One at a time, 11 crystals of two elements are calculated with AM05 in SIESTA until one has a density of 8.37 g/cm³, within 0.40 g/cm³.

For all candidates the mean atomic mass is known beforehand:

```
candidate	structure	mean atomic mass (u)
PtMo3	Pm-3n	121
SiSn	P-3m1	73
Fe2Pd	Fmmm	73
Si2Sn	I-4m2	58
SrHg	CsCl type	144
PtS	P4_2/mmc	114
Al2Cu	P4/mmm	39
BP	zinc blende	21
MgAg3	Cu3Au type	87
LiZn	R-3m	36
Ta2W3	C2/m	183
```

Earlier results for crystals of two elements show that those with a higher mean atomic mass mostly have a higher density. This guides the choice.

Calculated first, PtS gives 10.27 g/cm³. This is more than the target, which points toward a lower mean atomic mass. MgAg3, with 87 u, gives 8.36 g/cm³. After two runs, MgAg3 reaches the target with 8.36 g/cm³.